Among 11 crystals that contain niobium, we look for a density of 6.3 g/cm³ within 0.3 g/cm³. Candidates are run one after another with PBEsol in VASP.

The candidates and their known mean atomic masses are as follows.

\begin{tabular}{lr}
\hline
candidate & mean atomic mass (u) \\
\hline
Ta2Nb3N5 (Immm) & 71.1 \\
Nb2CN (P4/mmm) & 53.0 \\
Zr2HfNb2N5 (R3m) & 61.7 \\
TiTaNbC3 (I4mm) & 59.6 \\
NbMoS4 (Cmmm) & 52.8 \\
K2TaNbS6 (Pm) & 54.4 \\
NbCo6Mo (P4/mmm) & 67.8 \\
NbMo3C2N2 (Pmm2) & 54.1 \\
LiNbS3 (Amm2) & 39.2 \\
TaNb3Ga4O16 (C2) & 41.4 \\
HfTaNb2N4 (R-3m) & 75.2 \\
\hline
\end{tabular}

Among crystals that contain niobium, a higher mean atomic mass has mostly gone with a higher density in earlier results, and the search uses this as a guide.

Starting from NbMo3C2N2, the calculated density is 8.8 g/cm³.

Above target, so we choose a lower mean atomic mass. TaNb3Ga4O16 (41.4 u) gives 6.5 g/cm³.

That matches the target of 6.3 g/cm³, and the search among crystals stops here.